Among 9 crystals that contain lead, one with a band gap of 4.961 eV, within 0.090 eV, is sought. Each candidate gets a separate LDA calculation in VASP. All calculations use structures previously relaxed with rev-vdW-DF2.

The table lists the known mean atomic mass of each candidate.

```
candidate    structure  mean atomic mass (u)
PbBr2             Pnma                   122
GePbS3          P2_1/c                    75
TiPbTe3            R3m                   128
AlPd3Pb2I2        Imm2                   127
PbBrF           P4/nmm                   102
BePbF4            Pnma                    49
TiPbCl6             R3                    58
AlPd3Pb2Br2       Imm2                   115
AlPd3Pb2Cl2       Imm2                   104
```

In earlier results for crystals that contain lead, those with a higher mean atomic mass mostly have a smaller band gap. The choice of candidate follows this trend.

Candidate one is AlPd3Pb2Br2, at 0.000 eV. A lower mean atomic mass should raise the result, so BePbF4 (49 u) follows and gives 5.014 eV. The search ends here. This crystal meets the target of 4.961 eV.